Screening of films with (010) faces by ionisation energy

Among 14 films with (010) faces, a crystal with an ionisation energy within 0.080 eV of 4.190 eV is sought. Each candidate is calculated in turn with PBEsol, using Quantum ESPRESSO. The following table gives each candidate with its band gap, taken from earlier calculations.

| candidate | crystal structure | film | band gap (eV) |
|---|---|---|---|
| Al2GaN3(010) | Imm2 | 4.7 Å | 1.5 |
| ScAlCu2O4(010) | C2/m | 7.6 Å | 1.9 |
| Na3AlGeSe(010) | Ima2 | 20.6 Å | 0.4 |
| LiYO2(010) | P2_1/c | 15.2 Å | 3.0 |
| Zn2NCl(010) | Pna2_1 | 7.3 Å | 2.2 |
| AlGa2InP4(010) | Cm | 5.9 Å | 1.1 |
| YTlBr4(010) | Cmmm | 5.2 Å | 3.2 |
| Nb2O5(010) | Pmmn | 6.4 Å | 1.8 |
| ZnBeTeS(010) | Cm | 7.7 Å | 2.3 |
| K4NaCl5(010) | Immm | 9.2 Å | 4.9 |
| Si2Ge3Sn(010) | Imm2 | 6.1 Å, H-capped | 0.9 |
| LiLa2TaO6(010) | P2_1/c | 11.5 Å | 3.5 |
| AlGaInP3(010) | Imm2 | 7.9 Å | 1.1 |
| Na3PN2O6(010) | Imm2 | 15.7 Å | 2.3 |

For films with (010) faces, earlier results indicate that the ionisation energy is mostly higher where the band gap is larger. The choice of candidates follows this.

A first calculation for Nb2O5(010) gives 5.816 eV. Being above the target, this calls for a smaller band gap. Na3AlGeSe(010), at 0.4 eV, gives 2.632 eV. The result falls short of the target. The next candidate therefore has a larger band gap: Al2GaN3(010) (1.5 eV), which gives 5.388 eV. From a straight line through the two latest results, the target corresponds to a band gap of roughly 1.0 eV. Among the remaining crystals, Si2Ge3Sn(010) (0.9 eV) is closest. Its result is 4.241 eV. The crystal matches the target value 4.190 eV within the tolerance, which ends the search.